Using PET-OMAD-S in UPET 0.3.1, we look for the share of Sc replaced by Al at which Sc5GaN6 (C2/m) reaches a lattice parameter a of 15.145 Å, allowing a deviation of 0.050 Å. The calculations can only be run at the following settings: 0, 20, 60, 80 and 100 %.

The search begins at 20 %, where the value is 15.960 Å.

We are above the target, and with only one run the way forward is not clear. At 0 % the value is 16.196 Å.

Drawing a straight line through the last two results, we expect the target near 89 %. We run the closest available setting, 80 %, and obtain 15.256 Å.

The last step went the right way but not far enough, so the next run is at 100 %, further on. It gives 14.992 Å.

Since 80 % and 100 % are adjacent settings and the target of 15.145 Å lies between their results, the search cannot be refined any further. Neither result is within the tolerance. We report 80 % as the closer one, with 15.256 Å. Drawing a straight line between the two results, the target would be reached at about 88 %.

The table below lists every run described above, in the order in which it was made.

| share replaced (%) | a (Å) |
|---|---|
| 20 | 15.960 |
| 0 | 16.196 |
| 80 | 15.256 |
| 100 | 14.992 |